Task: find the biaxial strain in the (010) plane that gives GeSn (Imm2) a mean nearest-neighbour distance of 2.598 Å, within 0.002 Å. The answer comes from PET-OMAD-S calculations done in UPET 0.3.1. Only -1, 0, +1 and +2 % are possible as settings for the runs.

A first run at 0 % gives 2.611 Å. So far the result is too high. It is known that stretching a crystal usually moves its atoms apart. This points to −1 % as the next setting, which gives 2.598 Å. This result is close enough to the target, so no further run is needed.